We want to find the share of As replaced by Sb at which CdSiAs2 (I-42d) has a formation energy of -0.14 eV/atom, give or take 0.01 eV/atom. To find it, we run SevenNet-l3i5 calculations in SevenNet. The available settings are limited to 0, 25, 50, 75 and 100 %.

Starting at 100 %, the result is 0.06 eV/atom. The value from the first run, made at one end of the range of settings, is too high. The remaining candidates all lie on one side of it. Taking 75 % next, we get 0.03 eV/atom. The step was in the right direction, so we keep going and run at 50 %. The result is 0.00 eV/atom. We are heading in the right direction, just not far enough yet. At 25 % the result is -0.07 eV/atom. Still short of the target, though closer. Going further, to 0 %, we obtain -0.14 eV/atom. This is close enough to the target, and no further runs are needed.